# Tuning the lattice parameter c of KGeAsCl2 (P-6m2) by pressure

Calculations with PBE in CP2K 2026.2 were used to determine at which pressure the lattice parameter c of KGeAsCl2 (P-6m2) came to 8.57 Å, within 0.02 Å. Only the settings 0, 1.5, 3 and 4.5 GPa were available for the runs.

Starting at 0 GPa, the first result was 8.83 Å. The result up to this point had been too high. As pressure usually shortens the lattice parameters, 1.5 GPa lay on the side that should correct this, and it gave 8.68 Å. A straight line through the last two runs reached the target at about 2.6 GPa. The nearest available setting was 3 GPa, which gave 8.56 Å. This met the target within the tolerance, which concluded the search.